The question is which biaxial strain in the (111) plane brings the volume per atom of Li (fcc) to 21.773 Å³, within 0.050 Å³. It is answered with PBE in CP2K 2026.2. Values are available at 0, +1, +2 and +3 %. Other settings have no entries.

We start at 0 %. This gives 20.779 Å³.

Because stretching a crystal usually gives it more volume, a value that is too low calls for a move to +1 %. The run with +1 % gives 21.147 Å³.

A straight line through the last two runs reaches the target at about +2.7 %. The nearest available setting is +3 %. It gives 21.767 Å³.

The target is met within the tolerance. The search ends after three runs.